Task: among 10 crystals of space group P31m, find one with an effective hole mass of 0.214 mₑ ± 0.010 mₑ. Candidates are calculated one by one with LDA in VASP.

The table below lists the band gap for each candidate, as obtained in earlier calculations.

| candidate | band gap (eV) |
|---|---|
| ScIn5N6 | 0.78 |
| MgZn3Pb2Se6 | 0.47 |
| MgSn2I3Br3 | 1.42 |
| MgZn3Hg2Se6 | 0.49 |
| AlIn5N6 | 0.38 |
| MgZn3Cd2Se6 | 1.00 |
| Al2GaIn3N6 | 0.90 |
| Al5GaN6 | 3.96 |
| Mg2Zn3CdSe6 | 1.33 |
| Al3In3SbAs2P3 | 0.46 |

Previous results show that, for crystals of space group P31m, the band gaps and effective hole masses mostly rise together: a larger band gap goes with a larger effective hole mass. The choice was made accordingly.

First run, Al2GaIn3N6: effective hole mass 0.388 mₑ.

Too high. Next is Al3In3SbAs2P3, whose band gap is smaller (0.46 eV). Result: 0.163 mₑ.

The target corresponds, by a straight line through the two latest results, to a band gap of about 0.56 eV. MgZn3Hg2Se6 is closest at 0.49 eV. It gives 0.168 mₑ.

This is too low, so a crystal with a larger band gap is taken next: ScIn5N6, with 0.78 eV. It gives 0.388 mₑ.

Search closed without a match. From the results so far and the rule used to guide the search, the wanted crystal is expected to have a band gap between 0.49 eV and 0.78 eV, but none of the untried candidates falls in that range. The closest result was obtained for MgZn3Hg2Se6, at 0.168 mₑ. Runs made: four runs.